Using PBEsol in GPAW 26.7.0, I look for the pressure at which W (bcc) reaches a mean nearest-neighbour distance of 2.705 Å, within 0.002 Å. I can run calculations only at the following settings: 0, 5, 10 and 15 GPa.

Starting at 0 GPa, I get 2.731 Å. So far the result is too high. Because pressure usually brings the atoms closer together, the next run used 5 GPa. It gives 2.717 Å. A straight line through the last two runs reaches the target at about 9.3 GPa. The nearest available setting is 10 GPa, which gives 2.705 Å. The value is close enough to 2.705 Å, so I end the search after three runs.